Here is the search for a net spin moment per atom of 1.33 μB, within 0.01 μB, among 8 crystals of space group P4/mmm that contain oxygen. The net spin moment per atom was calculated for one candidate at a time, with LDA in SIESTA 5.4.2. The structures had already been relaxed with PBE before any of these calculations.

Earlier calculations already give us the density of states near the Fermi level for every candidate, listed here:

| candidate | DOS within 0.2 eV of the Fermi level (states/eV per atom) |
|---|---|
| Ba2VSbO6 | 0.29 |
| TiNbPb2O6 | 0.25 |
| Ba2TiTaO6 | 0.23 |
| MnNiO2 | 0.73 |
| NbRuPb2O6 | 0.37 |
| BaSrRu2O6 | 0.67 |
| Sr2TiRuO6 | 0.39 |
| Ca2TiCrO6 | 0.31 |

Earlier results for crystals of space group P4/mmm that contain oxygen show that those with a higher density of states near the Fermi level mostly have a larger net spin moment per atom, and I used that to guide the choice.

For Ca2TiCrO6, the first candidate, the net spin moment per atom came out as 0.19 μB. Too low, so I moved to a crystal with a higher density of states near the Fermi level, namely MnNiO2 (0.73 states/eV per atom), which gave 1.34 μB. This crystal fits the target, so no further candidates needed checking.